At which biaxial strain in the (110) plane does the in-plane stress of TiTaRu2 (P4/mmm) reach −4.06 GPa, within 0.70 GPa? Calculations with AM05 in VASP answer this. The choice is limited to -2, -1, +1 and +2 %, since runs are possible only there.

At +2 %, the first run gives 6.63 GPa. −1 % comes next and gives −3.63 GPa. It was chosen because the value so far is too high and more stretching needs more tensile stress. This meets the target of −4.06 GPa within the tolerance after two runs.